The aim was to find, among 9 crystals that contain gadolinium, one whose maximum atomic spin moment is 6.89 μB to within 0.01 μB. I used PBE+U in VASP 6.6.1 and calculated one candidate at a time. The following table shows, for every candidate, the volume per atom known from earlier calculations.

```
candidate             volume per atom (Å³)
Gd2In8Fe (P4/mmm)                    24.07
Gd3CoAu5 (R-3)                       21.55
Gd3Ga2Co6 (Im-3m)                    16.25
Gd2In14Tl2Ru7 (Cmmm)                 22.16
Gd2Co2NiSi5 (C2/c)                   15.21
GdTiO3 (Pnma)                        12.02
Gd2AsP5 (C2/m)                       19.87
Gd3Co3C (Fd-3m)                      18.26
GdIr4B4 (P4_2/n)                     13.00
```

Among crystals that contain gadolinium, earlier results show that those with a larger volume per atom mostly have a larger maximum atomic spin moment. I used this to guide the choice.

A first run for Gd2AsP5 gives 6.91 μB. That is too high, so I turned next to a crystal with a smaller volume per atom: Gd3Co3C, whose volume per atom is 18.26 Å³. It gives 7.04 μB. The rule of thumb failed for Gd3Co3C, whose result moved away from the target. The volume per atom is not the only factor, so I went on with the search. Since the result is too high, the next candidate has a smaller volume per atom. I chose GdTiO3 (12.02 Å³), which gives 6.80 μB. A straight line through the last two results puts the target at a volume per atom of about 14.36 Å³. Of the remaining candidates, Gd2Co2NiSi5 comes closest (15.21 Å³), and it gives 6.89 μB. I therefore take this crystal as the answer to the search, after four runs in total.